### Matching a target band gap within films that contain gallium

Calculations with PBEsol in VASP 6.6.1 are used, one candidate at a time, to find which of 10 films that contain gallium reaches a band gap of 0.55 eV, allowing 0.10 eV. The following table gives, for each candidate, the mean nearest-neighbour distance obtained in earlier calculations.

```
candidate	crystal structure	film	mean nearest-neighbour distance (Å)
Al5GaN6(10-10)	P31m	4.7 Å	1.830
GaAl3N4(11-20)	P3m1	7.8 Å	1.851
GaIn2Sb2As(010)	Imm2	8.6 Å	2.761
GaInAs2(100)	Pmn2_1	4.1 Å	2.450
Ga2RhRu(110)	Heusler	8.5 Å	2.547
Al2Ga2SbAsP2(010)	Cm	10.0 Å	2.394
Al2GaInSb2P2(010)	Cm	6.2 Å	2.459
Li2GaPTe(110)	P4/mmm	7.6 Å	2.523
GaAlN2(100)	Pmn2_1	9.4 Å	1.861
Sc2TaNbGa4(110)	–	8 Å, Ta at the surface	2.802
```

For films that contain gallium, earlier calculations indicate that where the mean nearest-neighbour distance is larger, the band gap is mostly smaller. This trend steers the search.

The calculation for GaAl3N4(11-20), the first candidate, yields a band gap of 2.38 eV.

Since the result lies above the target, the next candidate should have a larger mean nearest-neighbour distance. The crystal Li2GaPTe(110), with 2.523 Å, gives 0.00 eV.

By a linear estimate from the last two results, the target corresponds to a mean nearest-neighbour distance near 2.368 Å. The closest remaining candidate is Al2Ga2SbAsP2(010) (2.394 Å), which yields 0.60 eV.

This result lies within the tolerance, and the crystal is the one sought.